Which of 12 crystals that contain lanthanum has a density of states near the Fermi level of 1.271 states/eV per atom, within 0.040 states/eV per atom? The density of states near the Fermi level is calculated with PBEsol in VASP 6.6.1, one candidate at a time. Earlier calculations already provide the volume per atom for each candidate. These values are:

```
candidate  structure  volume per atom (Å³)
La6ZnInC2     P4/mmm                 27.12
LaPt2SiGe       Pmm2                 18.45
LaTi2RuO6         Cm                 11.75
LaGdAu4        F-43m                 21.13
LaFe2BiO6     P4/mmm                 11.03
KLaZrRuO6      F-43m                 12.80
La2P          I4/mmm                 26.03
LaMgBN        P4/nmm                 15.40
LaZn2           Imma                 21.14
LaEuMn2O6     P4/mmm                 11.12
La6ZnPbC2     P4/mmm                 27.13
LaSm          P4/mmm                 33.14
```

Among crystals that contain lanthanum, a larger volume per atom has mostly gone with a higher density of states near the Fermi level in earlier results, and the search uses this as a guide.

Candidate 1, LaZn2, yields 0.803 states/eV per atom. That is too low, so a crystal with a larger volume per atom comes next: La2P, with a volume per atom of 26.03 Å³. It gives 1.255 states/eV per atom. This is the crystal the search was looking for.